We look among 15 crystals of three elements for one with a minimum direct gap of 2.2 eV, within 0.1 eV. The minimum direct gap is calculated for one candidate at a time, with HSE06 in VASP. All geometries had been optimized with PBE before this work.

The mean atomic mass is known for every candidate. It is listed below.

| candidate | structure | mean atomic mass (u) |
|---|---|---|
| GaInSe2 | I222 | 86 |
| Ga3Sb2P | I-4m2 | 81 |
| Rb2SnI6 | Fm-3m | 117 |
| CsLiTe2 | P6_3/mmc | 99 |
| MgZnTe2 | Cmmm | 86 |
| NaFeN | P6_3mc | 31 |
| Hg2As3I | C2/c | 125 |
| LuHS | P4/nmm | 69 |
| CdHg2Se3 | P3m1 | 125 |
| Al2AsP | Cm | 40 |
| Hf3SiO8 | P-43m | 58 |
| TiSi5N8 | R-3m | 21 |
| BaSbCl | Cc | 98 |
| Pb2SeS | Pmmm | 131 |
| Al3Sb2As | P3m1 | 67 |

Among crystals of three elements, those with a higher mean atomic mass mostly have a smaller minimum direct gap, according to earlier results. The search uses this trend.

1. We start with CdHg2Se3. It gives 0.2 eV.
2. Below the target, the search moves to a lower mean atomic mass and takes Ga3Sb2P (81 u). This gives 0.7 eV.
3. Since the value is too low, we try Al2AsP. Its mean atomic mass of 40 u is lower. The result is 2.2 eV.

This crystal is the one sought, and the search stops.